## Finding a crystal with the wanted mean nearest-neighbour distance among crystals of space group Pm-3m that contain sulfur

I looked for a crystal among 13 crystals of space group Pm-3m that contain sulfur with a mean nearest-neighbour distance of 3.22 Å, give or take 0.03 Å. Each candidate was calculated in turn with PBE in CP2K. For each candidate the mean atomic mass is already known and given here.

```
candidate  mean atomic mass (u)
Pb4Te3S                     155
S                            32
Ge4TeS3                      64
Ba3SiS                       94
Pb4TeS3                     132
Ca4SeS3                      42
Na8SO3                       22
LaLu3S4                      99
Na8S3O                       25
Ge4Te3S                      88
Pb4Se3S                     137
La3LuS4                      90
Ca3GeS                       45
```

The choice follows a trend seen earlier among crystals of space group Pm-3m that contain sulfur, where a higher mean atomic mass mostly goes with a larger mean nearest-neighbour distance. For La3LuS4, the first one I calculated, the mean nearest-neighbour distance is 2.89 Å. Below the target, so I went to a higher mean atomic mass. Pb4Te3S (155 u) gives 3.23 Å. That is close enough to 3.22 Å, so the search ends with this crystal.